Using r2SCAN+rVV10 in VASP, we calculate the band gap of 13 crystals of space group Cm one at a time until one reaches 0.99 eV, within 0.10 eV. The geometries were taken from an earlier relaxation with PBE, a method different from the one used here. The table below gives the mean atomic mass of each candidate, which is already known.

```
candidate    mean atomic mass (u)
GaIn3Sb4                      113
Al6Co2Ni3Cu                    43
AlInTl4Sb6                    141
Lu2AlGaO6                      54
Al8GaInSb10                    81
Li4SiGeTe6                     75
Li4SiGeS6                      27
In3SbAsP                       95
Co2NiRuSi8                     42
TaNbP2                         84
Al6Sb3AsP2                     55
Al3GaB2AsP5                    34
AlBN2                          16
```

Since earlier results for crystals of space group Cm show that a higher mean atomic mass mostly comes with a smaller band gap, we choose the next candidate with this in mind.

Beginning with Li4SiGeS6, we find a band gap of 2.64 eV.

That is too high, so the next candidate should have a higher mean atomic mass: Li4SiGeTe6, with 75 u, which gives 0.96 eV.

This crystal satisfies the target of 0.99 eV, which ends the search.